Crystals of space group Im-3m: crystal with a given bulk modulus

We seek, among 9 crystals of space group Im-3m, one whose bulk modulus is 52.6 GPa within 6.0 GPa, calculating the bulk modulus of one candidate at a time with PBE in the unnamed code.

The mean nearest-neighbour distance of each candidate is known from earlier calculations:

```
candidate  mean nearest-neighbour distance (Å)
Al3GaCo4                                  2.48
YSc3Cu4                                   2.87
In7Mo                                     3.16
Al4Co3Ru                                  2.51
InSb7                                     3.29
Y3ScCu4                                   2.97
Al3FeCo4                                  2.47
AlRu4Ge3                                  2.62
La4MgZn3                                  3.30
```

The choice is guided by earlier results for crystals of space group Im-3m, in which those with a larger mean nearest-neighbour distance mostly have a lower bulk modulus.

The first candidate is Al4Co3Ru. Its bulk modulus: 185.6 GPa. Above the target, so the choice moves to a larger mean nearest-neighbour distance. In7Mo (3.16 Å) gives 47.7 GPa. The result matches the target 52.6 GPa, so this is the crystal looked for. The search stops after two runs.